The task is to find which of 12 crystals of space group Pm has a density of states near the Fermi level of 0.705 states/eV per atom, give or take 0.010 states/eV per atom. Each candidate is calculated in turn with PBEsol, using GPAW 26.7.0. Before these calculations, each structure was relaxed with another method, r2SCAN. The mean atomic mass needs no new calculation, since it is known for every candidate. Here it is.

```json
[
  {"candidate": "ZrTiTa2Si4", "mean atomic mass (u)": 76.7},
  {"candidate": "ZrTiV2Si4", "mean atomic mass (u)": 44.2},
  {"candidate": "ZrTiMo2Si4", "mean atomic mass (u)": 55.4},
  {"candidate": "Hf6CN3", "mean atomic mass (u)": 112.5},
  {"candidate": "HfTi2IrSi4", "mean atomic mass (u)": 72.3},
  {"candidate": "Zr2HfMoSi4", "mean atomic mass (u)": 71.2},
  {"candidate": "TaNbS5", "mean atomic mass (u)": 62.0},
  {"candidate": "InCuAg4Sn2", "mean atomic mass (u)": 105.9},
  {"candidate": "Zr2HfNbSi4", "mean atomic mass (u)": 70.8},
  {"candidate": "Ti2V2Si3Ge", "mean atomic mass (u)": 44.3},
  {"candidate": "Hf2V2Si3Ge", "mean atomic mass (u)": 77.0},
  {"candidate": "LaZr3Si4", "mean atomic mass (u)": 65.6}
]
```

Previous results for crystals of space group Pm point to a pattern. Those with a higher mean atomic mass tend to have a lower density of states near the Fermi level, and this pattern steers the search.

Starting with Zr2HfMoSi4, we find a density of states near the Fermi level of 0.552 states/eV per atom. The last result lies below the target, which calls for a lower mean atomic mass. The candidate Ti2V2Si3Ge, at 44.3 u, yields 0.698 states/eV per atom. The target of 0.705 states/eV per atom has now been reached closely enough, and this crystal ends the search after two runs.